Task: set the biaxial strain in the (0001) plane so that the mean nearest-neighbour distance of MnBi2P2I2 (R-3m) is 2.8844 Å, within 0.0010 Å. Method: rev-vdW-DF2. Program: VASP. The available settings are -1.5, -1, -0.5 and 0 %. No other setting can be run.

Run 1 is at 0 %. It gives 2.8865 Å. The value is too high. We know that stretching a crystal usually moves its atoms apart. So we move to -1 %. The result is 2.8760 Å.

The target lies between the results at -1 % and 0 %. The next run is at -0.5 %, between them. It gives 2.8810 Å. Settings -0.5 % and 0 % are neighbours. Their results bracket 2.8844 Å, but neither lies within the tolerance. No setting in between is available. Best result: 0 %, with 2.8865 Å. Estimate from a straight line: about -0.19 %.